At what biaxial strain in the (001) plane does the volume per atom of Co2NiPtSi4 (Pm) come to 12.649 Å³, within 0.010 Å³? This is settled by calculations with PET-OMat-S in UPET. Runs could be performed at -1.5, -1, -0.5 and 0 % and at no other settings.

The search starts at 0 %, which gives 12.777 Å³.

The value so far is too high. Since stretching a crystal usually gives it more volume, the next setting is -1 %, which gives 12.649 Å³.

This lies within the tolerance, and the search ends after two runs.